The question addressed here is which of 17 crystals that contain tantalum reaches an elastic constant C12 of 118.4 GPa, allowing a deviation of 5.0 GPa. Candidates were calculated singly with PBEsol in VASP. The table below gives, for each candidate, the formation energy obtained in earlier calculations.

| candidate | structure | formation energy (eV/atom) |
|---|---|---|
| CaTaNO2 | P4mm | -2.4188 |
| TaNb2Mo3 | P4/mmm | -0.1536 |
| Ba2TaBiO6 | Fm-3m | -2.6090 |
| TiTaW2 | P4/mmm | -0.0126 |
| Hf3TaC4 | Pm-3m | -0.9653 |
| TiTa2N3 | I4/mmm | -1.3894 |
| TaClF3 | cubic perovskite | -2.1311 |
| Ta2NbRu3 | P4/mmm | -0.2694 |
| HfTaN2 | P-3m1 | -1.3229 |
| TaMo | CsCl type | -0.1909 |
| Ca2TaAlO6 | P4/mmm | -3.1068 |
| NaTaO2 | P6_3/mmc | -2.3196 |
| TaNiSi | half-Heusler | -0.3772 |
| TiTaCu2 | Heusler | 0.0899 |
| TaAl5CuW | P4/mmm | -0.1525 |
| TaC | zinc blende | -0.0557 |
| TaAlPb2O6 | P4/mmm | -2.3056 |

Among crystals that contain tantalum, a higher formation energy has in earlier results mostly gone together with a higher elastic constant C12, and the search makes use of this. The value obtained for Ca2TaAlO6, the starting candidate, is 90.5 GPa. The value lies below the target. Ba2TaBiO6, whose formation energy is higher at -2.6090 eV/atom, is therefore calculated next and gives 69.8 GPa. The result for Ba2TaBiO6 does not follow the expected trend and moves away from the target. The formation energy is therefore only a partial guide, and further candidates are considered. As the result falls short of the target, the search moves to a higher formation energy. The next candidate, TaClF3 (-2.1311 eV/atom), yields 31.9 GPa. Contrary to the rule of thumb, the result for TaClF3 moved away from the target, so the formation energy is evidently not the only factor. The search continues. To raise the result, a candidate with a higher formation energy is needed. TaNiSi, at -0.3772 eV/atom, gives 151.7 GPa. The last two results define a straight line. It reaches the target at a formation energy of about -0.8647 eV/atom. Among those left, Hf3TaC4 is closest, at -0.9653 eV/atom, and gives 120.8 GPa. This crystal meets the target within the tolerance and is the one sought.